## Which strain along [110] under uniaxial stress gives PtW (P4/mmm) the wanted Fermi velocity

The question was at which strain along [110] under uniaxial stress the Fermi velocity of PtW (P4/mmm) reached 4.449 ×10⁵ m/s, within 0.004 ×10⁵ m/s. We answered it with revPBE+SOC calculations in FLEUR. We did not relax the structures here. That had been done earlier with PBE. The answer had to come from runs at -4.5, -3, -1.5 and 0 %. Those were the only settings allowed.

First we tried 0 %. That gave 4.390 ×10⁵ m/s. The first run had used the setting at one end of the range. Its result was too low. Only settings on one side were left. The next was -3 %. It gave 4.446 ×10⁵ m/s. The result was close enough to the target of 4.449 ×10⁵ m/s. The search ended after two runs.